Volume per atom of Sc2Al2InN5 (R-3m) as a function of share of Al replaced by Ga

We search for the share of Al replaced by Ga that brings the volume per atom of Sc2Al2InN5 (R-3m) to 10.44 Å³ within 0.02 Å³, using PBEsol in VASP. We can run calculations only at 0, 25, 50, 75 and 100 %.

At 0 %, the first run yields 10.31 Å³. The search opens at the extreme end of the range, and the result there is too low. That leaves settings on one side only. We run 50 % next and obtain 10.54 Å³. A linear estimate from the last two results points to roughly 28 %, so the next run goes to 25 %, the closest available setting, and returns 10.43 Å³. This lies within the tolerance around the target of 10.44 Å³, so the search stops after three runs.